The question was at which biaxial strain in the (001) plane the Fermi velocity of NiSi2 (fluorite) reaches 6.768 ×10⁵ m/s, within 0.003 ×10⁵ m/s. We answered it with LDA calculations in SIESTA 5.4.2. The possible settings were -1.2, 0, +1.2 and +2.4 %, and runs were restricted to these.

The first run, at 0 %, gave 6.750 ×10⁵ m/s. Because the value was too low and one run gave no direction, we made a second run at +1.2 %. It came out at 6.769 ×10⁵ m/s. With that, the target was met and the search was closed.